We look for a band gap of 4.5 eV, within 0.2 eV, among 12 crystals that contain hafnium. The candidates are calculated one after the other with PBE, run in GPAW. A different method, PBEsol, was used to relax the structures first. The mean atomic mass is already known for every candidate. It is listed below.

<table>
<tr><th>candidate</th><th>mean atomic mass (u)</th></tr>
<tr><td>HfPbO3 (cubic perovskite)</td><td>86.74</td></tr>
<tr><td>HfSnO4 (P2_12_12)</td><td>60.20</td></tr>
<tr><td>Hf2SiGeO8 (C2)</td><td>48.81</td></tr>
<tr><td>HfWO4 (Pmmm)</td><td>71.05</td></tr>
<tr><td>ScHf2TaO8 (I-4)</td><td>59.24</td></tr>
<tr><td>ZrHfN (Cmmm)</td><td>94.57</td></tr>
<tr><td>MgHf2O5 (Cmcm)</td><td>57.66</td></tr>
<tr><td>Sr2ZrHfO6 (P4/mmm)</td><td>54.09</td></tr>
<tr><td>HfZnGeSnO6 (R3)</td><td>53.12</td></tr>
<tr><td>Hf2SiPbO8 (Imm2)</td><td>60.02</td></tr>
<tr><td>Hf4Al6CuAu (C2/m)</td><td>94.70</td></tr>
<tr><td>HfSnS4 (Cmmm)</td><td>70.91</td></tr>
</table>

A trend from earlier results guides the choice. Among crystals that contain hafnium, those whose mean atomic mass is higher mostly have a band gap that is smaller.

Our first calculation is for HfPbO3. The band gap is 2.4 eV. The result falls short of the target. So we look for a lower mean atomic mass and take HfWO4, with 71.05 u. Its result is 0.0 eV. This is a setback. HfWO4 lands further from the target, contrary to the rule of thumb, which shows that the mean atomic mass is not the only factor. We keep searching. We are below the target, so the next crystal should have a lower mean atomic mass. HfZnGeSnO6 fits, with 53.12 u, and gives 2.0 eV. That is too low, so next we pick a crystal with a lower mean atomic mass: Hf2SiGeO8, at 48.81 u. It gives 4.6 eV. This is within the tolerance of the target, so this crystal is the one we were looking for.